Selection from crystals of space group R3m by Debye temperature

A crystal with a Debye temperature of 884.0 K, within 20.0 K, was sought among 9 crystals of space group R3m. The Debye temperature was calculated for one candidate after another with MACE-MPA-0 in MACE. The following table lists the mean atomic mass of each candidate, as already known:

| candidate | mean atomic mass (u) |
|---|---|
| NaScPBr | 45 |
| Sc4Al3N7 | 26 |
| CoNi2Cu2 | 61 |
| Y2ScAlN4 | 38 |
| NbVSiC | 46 |
| YCuSeO | 62 |
| Al5B2As5P2 | 42 |
| Al2In5Sb7 | 106 |
| Al3In2Sb2As3 | 78 |

For crystals of space group R3m, a higher mean atomic mass has been found in earlier results to go mostly with a lower Debye temperature. The choice was guided by this.

The first calculation was done for Al3In2Sb2As3 and gave a Debye temperature of 242.1 K.

To bring the result up, Sc4Al3N7 was taken next, as its mean atomic mass of 26 u is lower. It gave 885.3 K.

This crystal is therefore the one that was looked for, and the search was ended there.